To pin down the pressure at which H5C5N3O (P-1) had a lattice parameter b of 5.37 Å, within 0.01 Å, a series of rVV10 runs was made in the unnamed plane-wave code. Only a fixed set of settings was available for the simulations: 0, 2, 4, 6 and 8 GPa.

The initial run was made at 0 GPa and gave 5.66 Å. With the current value too high, the search drew on a basic fact: pressure usually shortens the lattice parameters. Following it, the next run was made at 2 GPa and gave 5.54 Å. According to a linear estimate from the last two points, the target lay at about 4.8 GPa. The run at 4 GPa, the nearest setting, gave 5.47 Å. The last two runs, joined by a straight line, pointed to roughly 6.9 GPa. At 6 GPa, the closest setting on offer, the result was 5.42 Å. A straight line through the last two runs reached the target at about 8.0 GPa. The nearest available setting was 8 GPa, which gave 5.37 Å. The run at 8 GPa gave 5.37 Å, close enough to 5.37 Å, and the search ended after five runs.